Finding the number of layers at which SnSe2 (CdI2 type) reaches a target minimum direct gap

The task is to tune the number of layers for SnSe2 (CdI2 type) until its minimum direct gap is 1.121 eV, give or take 0.010 eV. Each run is an LDA calculation in CP2K 2026.2. The available settings are 1, 2, 3 and 5 layers. No other values can be run.

First run: 2 layers. Result: 0.943 eV. Too low. With one point the direction is unclear. A second run at 3 layers gives 0.932 eV. Wrong direction. Next run: 1 layer, on the other side. Result: 1.127 eV. This is within the tolerance. The search ends after three runs.